Among 12 crystals that contain titanium, one with a mean nearest-neighbour distance of 2.5986 Å, within 0.0300 Å, is sought. Candidates are calculated one at a time with MACE-MPA-0 in MACE. Each candidate's mean atomic mass is known beforehand and listed below.

```
candidate	structure	mean atomic mass (u)
Zr2TiSnO8	Pmma	39.8
Zr2HfTiSe8	R3m	86.7
BaHfTi2O6	R32	50.8
TiTaWMo	Pmmn	127.2
TiIrMo2O8	P2/m	46.7
TiAlNiRh	P4mm	59.1
TiTaSi2	Immm	71.2
Ti5Nb	Cm	55.4
TiO2	Pnma	26.6
ZrTi5CrN7	I4mm	34.3
TiFeO3	R3c	30.3
TiMoSi4	P2/c	42.7
```

In earlier results for crystals that contain titanium, the mean nearest-neighbour distance is mostly larger where the mean atomic mass is higher. Candidates are chosen accordingly.

1. The search starts with TiFeO3, whose mean nearest-neighbour distance comes out as 1.9195 Å.
2. Too low. Next is TiTaSi2, whose mean atomic mass is higher at 71.2 u, giving 2.5899 Å.

The result is within the tolerance, and this crystal is the one sought.